We seek the pressure at which the minimum direct gap of LuY2ClO4 (P4/mmm) comes to 2.225 eV, within 0.020 eV. Each run is a calculation with PBE in Quantum ESPRESSO. Only the settings 0, 3, 6 and 9 GPa can be computed.

A first calculation at 9 GPa gives 1.764 eV. The opening run sat at one end of the range of settings. Its value is too low. This leaves only the settings on one side. The search continues with 3 GPa, which yields 2.039 eV. A straight line through the last two runs reaches the target at about −1.1 GPa. The nearest available setting is 0 GPa, and it gives 2.224 eV. With this result the target is met within the tolerance. In total the search took three runs.